This search concerns V (bcc): which share of V replaced by Cr brings its lattice parameter a to 2.820 Å, within 0.006 Å? Each run is a calculation with LDA in SIESTA. The runs are restricted to the settings 0, 25, 50 and 75 %. Intermediate values cannot be computed.

The search begins at 25 %, with a result of 2.893 Å. The value is too high, but a single run does not indicate the direction. A second run at 50 % gives 2.856 Å. Drawing a straight line through the last two results places the target at about 74 %. The run is made at 75 %, the nearest setting, and gives 2.821 Å. Since this is within the tolerance, the search is closed, having taken three runs in total.